### Tuning the mean nearest-neighbour distance of Cu2ZnSnS4 (I-4) through the biaxial strain in the (001) plane

To find the biaxial strain in the (001) plane that gives Cu2ZnSnS4 (I-4) a mean nearest-neighbour distance of 2.325 Å (within 0.001 Å), I ran UPET with PET-OMat-S at several settings. Keep in mind that the settings are limited to -2.4, -1.6, -0.8 and 0 %.

The first run, at 0 %, gave 2.340 Å. The value is too high. From physics, stretching a crystal usually moves its atoms apart. So the next run uses -1.6 %. The result is 2.330 Å. A straight line through the last two runs reaches the target at about -2.40 %. The nearest available setting is -2.4 %. It gave 2.325 Å. This lies within the tolerance of the target. The search took three runs.

For reference, this is the full list of runs in the order they were done.

```
strain (%),mean nearest-neighbour distance (Å)
0,2.340
-1.6,2.330
-2.4,2.325
```